Screening crystals that contain tin by net spin moment per atom

Using PBE in VASP, we go through 13 crystals that contain tin one at a time, looking for a net spin moment per atom of 0.204 μB within 0.040 μB.

Here is the mean nearest-neighbour distance for each candidate, taken from earlier calculations.

```json
[
  {"candidate": "LiFeSnO4", "structure": "I-4m2", "mean nearest-neighbour distance (Å)": 2.0464},
  {"candidate": "NiRh2Sn", "structure": "Heusler", "mean nearest-neighbour distance (Å)": 2.6828},
  {"candidate": "BaCoSnS4", "structure": "I-4", "mean nearest-neighbour distance (Å)": 2.4598},
  {"candidate": "Fe3Mo3Sn2", "structure": "P-6m2", "mean nearest-neighbour distance (Å)": 2.6175},
  {"candidate": "RuSnPb2O6", "structure": "P4/mmm", "mean nearest-neighbour distance (Å)": 2.1793},
  {"candidate": "FeCu2SnS4", "structure": "I-42m", "mean nearest-neighbour distance (Å)": 2.3264},
  {"candidate": "Sr2RuSnO6", "structure": "C2/m", "mean nearest-neighbour distance (Å)": 2.1199},
  {"candidate": "CrCu2SnS4", "structure": "I-42m", "mean nearest-neighbour distance (Å)": 2.3124},
  {"candidate": "YMn6Si2Ge2Sn2", "structure": "P6/mmm", "mean nearest-neighbour distance (Å)": 2.5989},
  {"candidate": "EuSnSbN", "structure": "P3m1", "mean nearest-neighbour distance (Å)": 2.4145},
  {"candidate": "Al2Fe6Si3Sn", "structure": "P3m1", "mean nearest-neighbour distance (Å)": 2.4080},
  {"candidate": "MnSnO3", "structure": "R-3", "mean nearest-neighbour distance (Å)": 2.0856},
  {"candidate": "MnSnTe3", "structure": "R3", "mean nearest-neighbour distance (Å)": 2.7837}
]
```

Earlier results give a guide for crystals that contain tin: when the mean nearest-neighbour distance is larger, the net spin moment per atom is mostly larger as well.

Starting with LiFeSnO4, we get 0.000 μB.

Too low, so we move to a larger mean nearest-neighbour distance and try Sr2RuSnO6 (2.1199 Å), which gives 0.200 μB.

Close enough to 0.204 μB. This crystal is the one we were after.